Among 10 crystals that contain cadmium, we seek one with a minimum direct gap of 0.846 eV (within 0.100 eV). Candidates are calculated singly, with HSE06@PBE in GPAW 26.7.0, until one meets this. The crystal structures had been relaxed beforehand with another method, PBEsol.

The table below gives the mean atomic mass of each candidate, which is known in advance.

```
candidate    structure  mean atomic mass (u)
ZnCd5TeSe5          Cm                    96
ZnCdSnO4        Pmc2_1                    51
Li2CdSiO4         C2/m                    27
ZnCd2S3             C2                    64
CdGeO3            R-3c                    47
Cd3HgTe4          P3m1                   131
Ca2MgCdI2N2       Cmm2                    62
Cd3HgS4           P3m1                    83
Ba2CdHgTe4      Pmn2_1                   137
K2CdSe2O6         R-3m                    40
```

Since earlier results for crystals that contain cadmium show the minimum direct gap mostly to be smaller when the mean atomic mass is higher, the candidates are chosen with this in mind.

1. For the first candidate, ZnCd2S3, the minimum direct gap comes out at 2.367 eV.
2. That is too high, so the next candidate is a crystal with a higher mean atomic mass: ZnCd5TeSe5, whose mean atomic mass is 96 u. It gives 1.245 eV.
3. The result is above the target. We therefore move to a higher mean atomic mass and take Cd3HgTe4 (131 u), which gives 0.860 eV.

This crystal meets the requirement, and the search is complete.